# Selecting from films that contain germanium by their ionisation energies

Calculations with PBEsol, carried out in Quantum ESPRESSO for one candidate after another, are used to find which of 16 films that contain germanium has an ionisation energy of 6.61 eV within 0.10 eV.

For every candidate the band gap is already known from earlier calculations. The table below collects these values.

```json
[
  {"candidate": "Si3Ge2C(100)", "crystal structure": "I-4m2", "film": "3.7 Å, H-capped", "band gap (eV)": 1.0},
  {"candidate": "Ge3SnTe4(010)", "crystal structure": "Cm", "film": "10.6 Å", "band gap (eV)": 0.4},
  {"candidate": "MgGeO3(001)", "crystal structure": "C2/c", "film": "7.6 Å", "band gap (eV)": 1.8},
  {"candidate": "GeSnTeSe(11-20)", "crystal structure": "R3m", "film": "8.4 Å", "band gap (eV)": 0.6},
  {"candidate": "GeSnSb2Te3Se2(010)", "crystal structure": "Cm", "film": "5.9 Å", "band gap (eV)": 0.7},
  {"candidate": "SrGeF6(110)", "crystal structure": "Fm-3m", "film": "11.9 Å", "band gap (eV)": 4.8},
  {"candidate": "ZnGeN2(100)", "crystal structure": "Pna2_1", "film": "5.5 Å", "band gap (eV)": 1.6},
  {"candidate": "Al4GeO8(001)", "crystal structure": "C2/m", "film": "7.6 Å", "band gap (eV)": 1.9},
  {"candidate": "GeSnPbC(11-20)", "crystal structure": "P3m1", "film": "4.0 Å", "band gap (eV)": 0.4},
  {"candidate": "Sc2GeTe4(100)", "crystal structure": "I-4m2", "film": "5.8 Å", "band gap (eV)": 0.6},
  {"candidate": "SiGeSn(010)", "crystal structure": "Cm", "film": "6.2 Å, H-capped", "band gap (eV)": 1.4},
  {"candidate": "MgGeSe3(11-20)", "crystal structure": "R3c", "film": "6.6 Å", "band gap (eV)": 1.2},
  {"candidate": "TiSiGeC(11-20)", "crystal structure": "P3m1", "film": "5.4 Å", "band gap (eV)": 0.5},
  {"candidate": "GeSnSeS(11-20)", "crystal structure": "R3m", "film": "4.0 Å", "band gap (eV)": 1.1},
  {"candidate": "Si6Ge3C(010)", "crystal structure": "Cm", "film": "3.8 Å", "band gap (eV)": 0.7},
  {"candidate": "InAgGe2O6(11-20)", "crystal structure": "R-3", "film": "10.4 Å", "band gap (eV)": 1.2}
]
```

Previous results for films that contain germanium indicate that a larger band gap mostly comes with a higher ionisation energy. Candidates are chosen with this in mind.

We begin with ZnGeN2(100), which gives 5.74 eV.

Being too low, the value points to a larger band gap. Accordingly, Al4GeO8(001) (1.9 eV) is calculated next, giving 6.66 eV.

The crystal sought is therefore this one, found within the tolerance of the target after two runs.